# Screening crystals that contain phosphorus for a target formation energy

To find which of 17 crystals that contain phosphorus reaches a formation energy of -0.69 eV/atom within 0.02 eV/atom, candidates are calculated in turn with PBE in SIESTA.

Previous calculations supply the volume per atom of all candidates, as shown in the table below.

| candidate | volume per atom (Å³) |
|---|---|
| Ga2PN (R3m) | 16.404 |
| La2Be3P4 (P-6m2) | 22.212 |
| Al3AsP2 (P3m1) | 21.951 |
| CuPO2 (P4mm) | 10.711 |
| Ga3AsP2 (Imm2) | 22.254 |
| Ga4SbP3 (R3m) | 23.392 |
| Al3Sb2P (Imm2) | 26.973 |
| Ti2PI (P-6m2) | 19.309 |
| NiP3 (Im-3) | 15.219 |
| Al4AsP3 (Amm2) | 21.703 |
| Al4Sb2PN (R3m) | 22.685 |
| In4SbAs2P (R3m) | 30.964 |
| In3SbP2 (P3m1) | 29.928 |
| Ga5As2P3 (R3m) | 22.429 |
| AlGaAsP3 (P3m1) | 22.829 |
| NbP (P6_3/mmc) | 19.527 |
| TaNbP2O10 (Pm) | 13.407 |

Among crystals that contain phosphorus, a larger volume per atom has mostly gone together with a higher formation energy in earlier results, and the search uses this as a guide.

1. The search starts with In4SbAs2P. Its calculated formation energy is -0.20 eV/atom.
2. To bring the value down toward the target, we move to a smaller volume per atom with Al3Sb2P, whose volume per atom is 26.973 Å³. Its result is -0.29 eV/atom.
3. As the result exceeds the target, we turn to a crystal with a smaller volume per atom, namely Ga5As2P3 (22.429 Å³), which yields -0.39 eV/atom.
4. The result lies above the target, so the next choice is Ti2PI, with a smaller volume per atom of 19.309 Å³. This gives -0.69 eV/atom.

Its result matches the target of -0.69 eV/atom within the tolerance, so the search stops after four runs with this crystal.